Task: find the biaxial strain in the (010) plane at which Ge2TeSe (Cm) has a mean nearest-neighbour distance of 2.7055 Å (tolerance 0.0010 Å). Method: SevenNet-l3i5, in SevenNet. Only the settings -2, -1, 0, +1 and +2 % are available for calculation.

Starting at −2 %: 2.6879 Å. The value so far is too low. Since stretching a crystal usually moves its atoms apart, the next setting is −1 %, on the side this indicates. It gives 2.6943 Å.

Estimate (straight line, last two runs): +0.7 %. Available setting closest to it: +1 %, with 2.7061 Å. This is close enough to the target, and the search ends here after three runs.